Selecting one of the crystals that contain tin by effective hole mass

Which of 11 crystals that contain tin has an effective hole mass of 0.63 mₑ, within 0.02 mₑ? To answer this, candidates are calculated one after another using LAK in VASP. The geometries used here are not relaxed with the same method as the properties. They come from an earlier relaxation with PBE+D3(BJ).

The band gap of each candidate is known from earlier calculations and is listed below.

| candidate | structure | band gap (eV) |
|---|---|---|
| ZnSnO2 | I4mm | 1.7 |
| PtSnSe2S2 | P-3m1 | 0.7 |
| ZrSn3Se8 | P-3m1 | 0.5 |
| PtSnSe2S2 | Pm | 0.6 |
| TiSn3SeS7 | P3m1 | 0.5 |
| ZrSnN2Cl2 | C2/m | 1.9 |
| Hf2SnSe3S3 | Cm | 0.8 |
| SiSn3Se8 | P-3m1 | 0.8 |
| Hf3SnSe5S3 | P3m1 | 1.1 |
| Sn3Se5S | R3 | 1.0 |
| ZrSn3Se4S4 | P3m1 | 0.6 |

For crystals that contain tin, previous results indicate that the effective hole mass is mostly larger where the band gap is larger, and the search makes use of this.

First to be calculated is Hf3SnSe5S3, with an effective hole mass of 0.76 mₑ. Since the result is above the target, Sn3Se5S is chosen next for its smaller band gap of 1.0 eV. Its result is 0.63 mₑ. This is the crystal that was sought, and the search ends here.